Finding the number of layers at which MgCl2 (CdI2 type) reaches a target band gap

The question: at which number of layers does the band gap of MgCl2 (CdI2 type) reach 7.257 eV, within 0.020 eV? We answer it with HSE06@PBE calculations in GPAW 26.7.0. Before these calculations, the structures had been relaxed with rev-vdW-DF2. Runs are possible only at 1, 2, 3 and 4 layers.

At 3 layers, the first run gives 7.103 eV. Too low. With one point the direction is unclear. A second run at 1 layer gives 7.441 eV.

The results at 1 layer and 3 layers bracket the target. We try 2 layers, which lies between them. The value is 7.260 eV. That is close enough to 7.257 eV. We stop here.